# Searching crystals that contain sulfur for a wanted minimum direct gap

The task is to find, among 10 crystals that contain sulfur, a crystal whose minimum direct gap is 1.4 eV to within 0.1 eV. The minimum direct gap is computed with SCAN in VASP 6.6.1, one crystal after another.

Previous calculations have already given the volume per atom of all candidates, summarised below.

| candidate | volume per atom (Å³) |
|---|---|
| BeS2 (Cccm) | 20.8 |
| CdS (wurtzite) | 25.2 |
| Ga2CdS4 (I-4) | 22.7 |
| Sn2SO5 (C2/m) | 14.4 |
| Pb2SeS (P4/mmm) | 27.7 |
| AlPS4 (I-4) | 22.5 |
| SnSO (P2_13) | 15.6 |
| Pb2SeSO6 (Pm) | 14.9 |
| BeS (zinc blende) | 14.3 |
| Sr2SO5 (C2/m) | 15.2 |

What we know from crystals that contain sulfur is that a larger volume per atom tends to come with a smaller minimum direct gap. The choice of candidates follows from this.

1. We start with Pb2SeSO6 and obtain 3.4 eV.
2. The value exceeds the target, so BeS2, with a larger volume per atom of 20.8 Å³, comes next and gives 1.5 eV.

This is the crystal that meets the target of 1.4 eV, so the search is complete.